**Choice of the biaxial strain in the (001) plane for a given effective hole mass of YIn4N5 (I4/m)**

Calculations with r2SCAN in VASP are used to find at which biaxial strain in the (001) plane the effective hole mass of YIn4N5 (I4/m) comes to 0.562 mₑ, within 0.001 mₑ. The choice of setting is limited to -1.5, -0.75, 0, +0.75 and +1.5 %.

The first run, at 0 %, gives 0.571 mₑ. This is too high. One run does not show which way to go, so a second run is made at -1.5 %. It gives 0.712 mₑ. The direction was wrong. At +0.75 %, on the other side, the result is 0.562 mₑ. That is close enough to 0.562 mₑ. No further runs are needed.